Target: an effective hole mass of 2.45 mₑ for Nb2MoO8 (Cmm2), within 0.01 mₑ. The setting varied is biaxial strain in the (001) plane, and each run is carried out with WC in SIESTA 5.4.2. Calculations can be carried out only at 0, +1, +2 and +3 %, so any answer is restricted to these settings.

The first run, at 0 %, gives 2.25 mₑ.

With the first run at the limit of the range giving too low a value, the remaining settings all lie on one side of it. Of these, +2 % is taken next. The result is 2.37 mₑ.

The last two runs, joined by a straight line, point to about +3.3 %. Running at the nearest available setting, +3 %, gives 2.45 mₑ.

This meets the target of 2.45 mₑ within the tolerance, which concludes the search.